Using CHGNet 0.3.0 in the chgnet package, we seek the biaxial strain in the (0001) plane for which the volume per atom of GaI3O9 (P6_3) comes to 15.06 Å³, allowing a tolerance of 0.05 Å³. Runs were possible at 0, +1.2, +2.4 and +3.6 % and at no other settings, which limits the question to these points.

The search opens with a run at 0 %, which gives 14.90 Å³. The value so far was too low. Because stretching a crystal usually gives it more volume, the next run used +1.2 %, which gave 15.09 Å³.

This lies within the tolerance, so the search ends here. Between the calculated points, a value of exactly 15.06 Å³ would correspond to about +1.01 %.